At which strain along [0001] under uniaxial stress does the volume per atom of Al4InP5 (R3m) reach 21.00 Å³, within 0.02 Å³? This was determined by SCAN calculations in VASP 6.6.1. Results can be obtained at -3, -2, -1 and 0 %, but not at intermediate or further settings.

The search begins at -2 %, where the result is 21.13 Å³.

The result up to this point is too high. Given that stretching a crystal usually gives it more volume, the setting -3 % is taken next, and it gives 21.01 Å³.

The tolerance is satisfied with this run, which concludes the search after two runs.